The aim was to find, among 12 crystals that contain gallium, a crystal with a band gap of 0.4 eV within 0.1 eV. Calculations used LAK in VASP, one candidate after another. The crystal structures had been relaxed beforehand with PBEsol.

The table gives the mean atomic mass, known beforehand for all candidates.

```
candidate   structure  mean atomic mass (u)
TiGa3          I4/mmm                 64.26
AlGa4Sb5          I-4                 91.47
Al2Ga4SbN5         Pm                 43.72
Al2GaInP4          Pm                 45.30
AlGaSbAs           Pm                 73.35
YSc2GaN4        I-4m2                 38.07
GaIn5N6          P31m                 60.66
AlGaO3             Cm                 28.94
AlGaIn6N8          Cm                 56.11
TaGa3          I4/mmm                 97.53
InGaZnO4          R3m                 44.85
YGa2InO6        P-3m1                 43.92
```

The choice of candidates followed a trend from earlier results for crystals that contain gallium. In these, the band gap mostly falls as the mean atomic mass rises.

AlGaIn6N8 was calculated first. It gives 1.3 eV. The result exceeds the target. AlGaSbAs, with its higher mean atomic mass of 73.35 u, gives 0.4 eV. The result lies within the tolerance. This crystal is the one sought for a target of 0.4 eV, found after two runs.